# Finding the biaxial strain in the (001) plane at which Ta2VMn (P2/m) has a given volume per atom

We want the volume per atom of Ta2VMn (P2/m) to be 15.132 Å³, within 0.030 Å³. The question is which biaxial strain in the (001) plane gives this. Calculations with PBE in VASP 6.6.1 answer it. The runs can be done at -2, -1, 0, +1 and +2 %. No other settings are possible.

The first run is at +2 %. It gives 15.588 Å³. The value so far is too high. We know that stretching a crystal usually gives it more volume. So the next setting is 0 %, on the side this points to. It gives 15.273 Å³. Fit a straight line to the last two points. The target falls at about -0.9 %. So the next run is at -1 %. It gives 15.143 Å³. This meets the target of 15.132 Å³ within the tolerance. The search took three runs.